The volume per atom of crystals that contain oxygen and a search for a target value

Here the question is which of 11 crystals that contain oxygen has a volume per atom of 14.429 Å³, within 0.200 Å³. To answer it, I calculate the volume per atom with PBE in the unnamed code, one crystal at a time. The following list shows the mean atomic mass of all candidates, which is available before the search begins.

```
candidate         structure  mean atomic mass (u)
Mg3HgO4                P2/m                  42.2
Sr2HfNbO6            P4/mmm                  54.3
ZnHgO2                 P3m1                  74.5
HfSi2SnO8              Cmmm                  40.1
LuYO3                  R-3c                  62.4
SrZrO3     cubic perovskite                  45.4
Ta2VMoO8                 Cm                  53.1
Zr3HfO8               P-4m2                  48.3
GeSnO4                 Pmmm                  42.6
AlGaO3                  R3c                  28.9
LuGaO3                 Imm2                  58.5
```

I choose the next candidate using a trend from earlier results: in crystals that contain oxygen, a higher mean atomic mass mostly comes with a larger volume per atom.

I begin the search with LuGaO3 and obtain a volume per atom of 11.570 Å³. Since the value is too low, I choose a crystal with a higher mean atomic mass, namely ZnHgO2 at 74.5 u. Its result is 14.933 Å³. Too high, so the next candidate should have a lower mean atomic mass. I pick LuYO3, with 62.4 u, which gives 14.289 Å³. After three runs, LuYO3 gives 14.289 Å³ and so meets the target.